Here we search for the pressure that brings the lattice parameter b of Si3Ge2SnC2 (Pm) to 3.0019 Å, to within 0.0080 Å. Each trial is a calculation with rev-vdW-DF2 in CP2K. Only 0, 5, 10, 15 and 20 GPa are available as settings for the runs, and any answer must be chosen from among them.

At 0 GPa, the starting point of the search, the result is 3.1613 Å. Because the current value is too high, we need to push it the other way. Here a basic physical fact helps: pressure usually shortens the lattice parameters. Following it, we choose 5 GPa and obtain 3.1139 Å. A straight line through the last two runs reaches the target at about 16.8 GPa. The nearest setting available is 15 GPa, and it gives 3.0317 Å. A linear estimate from the last two runs points to roughly 18.6 GPa. The nearest setting we can use is 20 GPa, which gives 2.9968 Å. That result is close enough to the target, 3.0019 Å, and the search ends after four runs.